### Searching crystals of space group P-4m2 for a target density

We calculate the density of 8 crystals of space group P-4m2 with PBE in VASP, one candidate at a time, until one comes within 0.300 g/cm³ of 5.251 g/cm³.

Each candidate's mean atomic mass is available from the outset and is listed below.

```
candidate      mean atomic mass (u)
SiC3                             16
La2FeCoSi2                       75
Ta2GeC                          112
Lu2TaNbSi4O16                    41
Mg2TeS                           52
GaInSb2                         107
Ta2GaAg5                        121
Cs2Sr2Br3Cl3                     79
```

For crystals of space group P-4m2, earlier calculations suggest that mean atomic mass and density tend to rise together. The choice of the next candidate follows this trend. We start with Mg2TeS, which gives 3.061 g/cm³. Since we fell short, the next choice is Cs2Sr2Br3Cl3, with a higher mean atomic mass of 79 u. Its result is 3.211 g/cm³. We need to go up, so we try GaInSb2, whose mean atomic mass of 107 u is higher. The calculation gives 5.348 g/cm³. That matches 5.251 g/cm³ within the tolerance, so this crystal is the one, found after three runs.